A search among crystals of space group Cm for a chosen formation energy

Which of 12 crystals of space group Cm has a formation energy of -1.44 eV/atom, within 0.08 eV/atom? To find out, I calculated the formation energy of the candidates one at a time with SevenNet-l3i5 in SevenNet 0.13.0.

The table below lists the volume per atom of each candidate, as known from earlier calculations.

| candidate | volume per atom (Å³) |
|---|---|
| Bi5SbAs6 | 30.02 |
| CuAgGeSe3 | 24.43 |
| CuAgGeTe3 | 29.89 |
| AlGaIn4As6 | 27.60 |
| CuAgGeS3 | 20.75 |
| InPN2O | 13.72 |
| ZnCd2Hg3Te3Se3 | 32.33 |
| Mg2TiSn3O10 | 13.07 |
| NbVW2 | 15.94 |
| ZnCdSn2O6 | 13.98 |
| HfPbO3 | 14.64 |
| Cr5Te5S3 | 22.76 |

To choose the next candidate, I relied on earlier results for crystals of space group Cm: those with a larger volume per atom mostly show a higher formation energy.

1. I began with CuAgGeTe3, whose formation energy came out as -0.10 eV/atom.
2. That is too high, so I took a crystal with a smaller volume per atom next: CuAgGeS3, with a volume per atom of 20.75 Å³. It gave -0.27 eV/atom.
3. Since this exceeds the target, I turned to a crystal with a smaller volume per atom, namely Mg2TiSn3O10 (13.07 Å³), and obtained -2.14 eV/atom.
4. The last two results, taken on a straight line, point to a volume per atom of about 15.94 Å³. With 15.94 Å³, NbVW2 comes nearest of the remaining candidates, and its result was -0.05 eV/atom.
5. On a straight line through the two latest results, the target corresponds to a volume per atom of about 14.03 Å³. Among the remaining crystals, ZnCdSn2O6 is closest at 13.98 Å³. It gave -1.42 eV/atom.

This is the crystal sought. The search took five runs in total.